**Pressure required for a given mean nearest-neighbour distance of K2S (antifluorite)**

The target is a mean nearest-neighbour distance of 2.975 Å ± 0.010 Å for K2S (antifluorite). The pressure is varied, and each setting is evaluated with PBEsol in VASP. Calculations are available only at 0, 1.5, 3 and 6 GPa.

At 1.5 GPa, the first calculation yielded 3.112 Å. As the result is too high and pressure usually brings the atoms closer together, the search was moved accordingly. With 3 GPa, 3.060 Å was obtained.

A straight line through the last two runs reaches the target at about 5.5 GPa. The nearest available setting, 6 GPa, gave 2.981 Å. The required value of 2.975 Å is reproduced within the tolerance. No further settings were tried.